**Finding the isotropic strain that gives TiPt3 (Cu3Au type) the wanted shortest interatomic distance**

For TiPt3 (Cu3Au type), I look for the isotropic strain that brings the shortest interatomic distance to 2.672 Å, with a tolerance of 0.004 Å. Each run is a PBEsol calculation in the unnamed plane-wave code. For this question, I am limited to -3, -2.4, -1.8, -1.2, -0.6 and 0 %.

My first run is at 0 %. The result is 2.757 Å. My result is too high at this point. Since stretching the lattice lengthens the bonds, the next setting should be -0.6 %. It gives 2.741 Å. A linear estimate based on the last two runs gives about -3.19 %. Since -3 % is the nearest setting available, I run it and find 2.675 Å. That is close enough to the target of 2.672 Å, and I stop after three runs.